The biaxial strain in the (0001) plane giving Ga2In5As6P (R3m) a density of 5.478 g/cm³ (within 0.010 g/cm³) is sought. Each run uses GFN1-xTB in tblite. Runs are available only at -1.5, -0.75, 0, +0.75 and +1.5 %.

At 0 %: 5.426 g/cm³. Value so far is too low. Since stretching a crystal usually lowers its density, the next setting is -1.5 %, which gives 5.525 g/cm³. Estimate by straight line: -0.79 %. Next run at -0.75 %: 5.475 g/cm³. This is within the tolerance around the target of 5.478 g/cm³, so the search ends here after three runs.